Of 11 crystals that contain selenium, the aim was to identify one with a minimum direct gap of 1.704 eV, to within 0.080 eV. The minimum direct gap was obtained with GLLB-SC in GPAW, candidate by candidate. Before these calculations, the structures had been relaxed using r2SCAN.

The search made use of the mean atomic mass, known for every candidate, as listed in the following table.

| candidate | structure | mean atomic mass (u) |
|---|---|---|
| MgSiSe3 | R-3 | 57.9 |
| Ca2TeSe | R3m | 71.7 |
| Zn3HgSe2S2 | Cm | 77.3 |
| Mg3Zn3Cd2Se8 | Cmm2 | 70.4 |
| Zn4TeSeS2 | P3m1 | 66.5 |
| ZrSe2 | Pca2_1 | 83.1 |
| Cd4Te3Se | I-42m | 113.9 |
| HgPbSe2 | P3m1 | 141.4 |
| NbCu3Se2S2 | Cmm2 | 63.2 |
| MgZn2Se3 | Imm2 | 65.3 |
| Mg3Zn2CdSe3S3 | P31m | 54.1 |

In selecting candidates, I relied on the trend found earlier for crystals that contain selenium: those with a higher mean atomic mass mostly showed a smaller minimum direct gap.

The calculation for MgZn2Se3, the first candidate, gave 3.069 eV.

The value exceeded the target, and ZrSe2, whose mean atomic mass of 83.1 u was higher, was calculated next. It gave 1.670 eV.

The search therefore ended with this crystal, which came within the tolerance of the target.